For Si4Ge2SnC3 (R3m), which pressure gives a mean nearest-neighbour distance of 2.0143 Å within 0.0010 Å? Calculations with PET-OMat-S in UPET answer this. Results can be obtained only for 0, 1.5, 3 and 4.5 GPa.

At 3 GPa, the first calculation gives 2.0084 Å. It is known that pressure usually brings the atoms closer together. The value is too low, so 0 GPa is the next setting. It gives 2.0217 Å. The last two points, joined by a straight line, hit the target near 1.7 GPa. Next run: 1.5 GPa. Result: 2.0148 Å. The target was 2.0143 Å. This result is within the tolerance, so the search stops.